At which strain along [010] under uniaxial stress does the uniaxial stress of TaNbO5 (P2_1/m) reach -5.85 GPa? We allow a tolerance of 0.70 GPa and find the answer with PBE calculations in Quantum ESPRESSO. To answer this, we work with a short list of settings: -2.4, -1.2, +1.2 and +2.4 %. No other settings can be used for the runs.

The first run, at -1.2 %, gives -4.09 GPa. At this point the result is too high. Here a basic fact helps us: more stretching needs more tensile stress. Following it, we choose -2.4 % for the next run and obtain -7.41 GPa. The search ends without a matching setting. The target of -5.85 GPa lies between the results for -2.4 % and -1.2 %, which are neighbouring settings, but neither result is within the tolerance. The closer of the two is -2.4 %, with -7.41 GPa. A straight line between the two results would reach the target at about -1.8 %.